The aim is to find the pressure for which KLaAs (Imm2) has a lattice parameter c of 16.2032 Å, to within 0.0100 Å. Calculations with PBEsol, carried out in VASP, serve this purpose. Results can be obtained at 0, 2, 4 and 6 GPa, and at no other settings.

The starting point is 0 GPa, which gives 16.4851 Å.

It is known that pressure usually shortens the lattice parameters. As the value at this stage is too high, the search proceeds to 4 GPa, which gives 16.2918 Å.

A linear estimate based on the last two results places the target near 5.8 GPa. The run is therefore made at 6 GPa, the closest available setting, and yields 16.2083 Å.

The target is thereby reached within the tolerance, and the search closes after three runs.